Goal: find among 12 films with (10-10) faces a crystal whose surface energy is 1.23 J/m², within 0.05 J/m². Each candidate was calculated separately with MACE-MPA-0+D3(BJ) in MACE.

From earlier calculations we had the following values of mean nearest-neighbour distance for the candidates.

```
candidate,crystal structure,film,mean nearest-neighbour distance (Å)
Si3Ge6SnPb2(10-10),P31m,12.4 Å,2.492
ZnO(10-10),wurtzite,11.4 Å,1.944
ZnTe(10-10),wurtzite,3.7 Å,2.608
CaMgO2(10-10),R-3m,3.7 Å,2.096
YAuO2(10-10),P6_3/mmc,6.1 Å,2.077
ScAl2Ga3N6(10-10),P31m,4.8 Å,1.862
RhAgO2(10-10),P6_3/mmc,7.9 Å,2.037
GaInO3(10-10),P6_3/mmc,8.6 Å,1.982
Sc2GaInO6(10-10),P-3m1,11.7 Å,2.033
SiSnC2(10-10),P6_3mc,5.8 Å,1.900
Al3GaIn2N6(10-10),P31m,4.9 Å,1.896
MgS(10-10),P6_3mc,10.5 Å,2.372
```

Earlier results for films with (10-10) faces showed that those with a larger mean nearest-neighbour distance mostly have a lower surface energy. This guided the choice of candidates. We started with ScAl2Ga3N6(10-10), which gave 2.23 J/m². Too high. The next candidate, MgS(10-10), had a larger mean nearest-neighbour distance of 2.372 Å and came out at 1.08 J/m². The result fell short of the target, so we went to YAuO2(10-10), whose mean nearest-neighbour distance of 2.077 Å is smaller. It gave 1.01 J/m². YAuO2(10-10) did not follow the rule of thumb: its result lay further from the target. The mean nearest-neighbour distance was not all that mattered, so we kept going. Since the result was too low, we chose GaInO3(10-10), with a smaller mean nearest-neighbour distance (1.982 Å). Its result was 1.14 J/m². A linear estimate gave about 1.916 Å for the mean nearest-neighbour distance. The closest candidate left was SiSnC2(10-10), with 1.900 Å, and it came out at 1.50 J/m². A straight line through the last two results put the target at a mean nearest-neighbour distance of about 1.962 Å. The nearest remaining candidate was ZnO(10-10) (1.944 Å), which gave 1.21 J/m². So this was the crystal in question, found after six runs.